Aim: among 15 crystals that contain zinc, find one with a mean nearest-neighbour distance of 1.9027 Å, within 0.0400 Å. Candidates are calculated one by one with PET-OMat-S in UPET. The mean atomic mass of each candidate is already known:

```
candidate           mean atomic mass (u)
Zn3P2O8 (P2_1/c)                      30
ZnHg3S4 (P-43m)                       99
MgZnNi2 (Heusler)                     52
ZnFeCuMo (P4mm)                       70
Zn2AlAgS4 (I-42m)                     49
ZnGeN2 (P2_1/c)                       42
Zn4Be2Te3Se3 (Cm)                     75
LaZn3Si2 (P6/mmm)                     65
Zn3CdSe4 (P3m1)                       78
La2ZnRh (P4/mmm)                     112
ZnCd3Te2Se2 (Cmm2)                   102
ZnInAgTe3 (Cm)                       112
Mg3ZnSe4 (Pm-3m)                      57
Ta2ZnSi (Pmmm)                       114
ZnPd (P4/mmm)                         86
```

Earlier results for crystals that contain zinc show that a higher mean atomic mass mostly goes with a larger mean nearest-neighbour distance, which guides the choice.

Zn3CdSe4 comes first. Its mean nearest-neighbour distance is 2.5065 Å.

This is too high. The next candidate should have a lower mean atomic mass. ZnGeN2, at 42 u, gives 1.9105 Å.

This is the crystal that was wanted, and the search ends.